Setting the biaxial strain in the (001) plane to reach a chosen band gap in SiGeO4 (I4_1md)

This section looks at the band gap of SiGeO4 (I4_1md). We look for the biaxial strain in the (001) plane where it equals 4.96 eV, within 0.04 eV. All runs use HSE06 in VASP 6.6.1. The structures used here come from an earlier relaxation with r2SCAN. The runs are limited to -3, -1.5, 0, +1.5 and +3 %.

We start at 0 %. The result is 5.29 eV. The result is too high. One run is not enough to show the direction. So we also run at +3 %, which gives 4.96 eV. That is close enough to the target of 4.96 eV. The search stops here.